The search concerns 9 crystals of four elements. The aim is to find one with a formation energy of −2.835 eV/atom ± 0.100 eV/atom, calculating the candidates one at a time with PBEsol in VASP.

The table gives the known mean atomic mass for every candidate.

| candidate | mean atomic mass (u) |
|---|---|
| Na4MnSiF12 (R-3m) | 22.4 |
| ZrTi2NbO8 (P-4m2) | 34.0 |
| Al3NiPtRh (Amm2) | 72.9 |
| TiW3Si2C6 (P31m) | 60.6 |
| BaTiFe2O6 (R3) | 39.3 |
| Mg2Zn4Te3S3 (Cm) | 65.8 |
| YScIn2O6 (R3) | 45.9 |
| NbMnCo3Cu3 (P-4m2) | 64.4 |
| Sr2CdSi2O7 (P-42_1m) | 38.0 |

Earlier results for crystals of four elements show that those with a higher mean atomic mass mostly have a higher formation energy. This guides the choice.

For the first candidate, TiW3Si2C6, the calculated formation energy is 0.307 eV/atom.

The result exceeds the target. The next candidate should have a lower mean atomic mass, and Na4MnSiF12, at 22.4 u, is chosen. It yields −2.815 eV/atom.

Na4MnSiF12 meets the target with −2.815 eV/atom.